This entry documents a search for the share of P replaced by As at which MgP4 (P2_1/c) attains a Young's modulus of 76.9 GPa (tolerance 1.0 GPa), using PBEsol in VASP 6.6.1. The search is restricted to the computed settings, namely 12.5, 50, 75 and 100 %.

A first calculation at 12.5 % gives 88.7 GPa. A value that is too high at the outermost setting leaves only one direction open. This was the outcome of the first run, and the search continued with 50 %, which gave 76.6 GPa. This is within the tolerance, and the search ends here. Between the calculated points, the value of 76.9 GPa itself corresponds to approximately 49.1 %.